Problem: find the strain along [100] under uniaxial stress for which the mean nearest-neighbour distance of YNbGe2O8 (I-4) equals 1.839 Å within a tolerance of 0.001 Å. Calculations use PBEsol in VASP 6.6.1. Consider only -2, -1, 0, +1 and +2 %, since runs at any other setting are not possible here.

The first run, at 0 %, gives 1.841 Å. With the value too high, the next setting is chosen on the side indicated by the fact that stretching a crystal usually moves its atoms apart. This is -1 %, and the result is 1.838 Å. Result: -1 %, with 1.838 Å, which is within tolerance of the target 1.839 Å.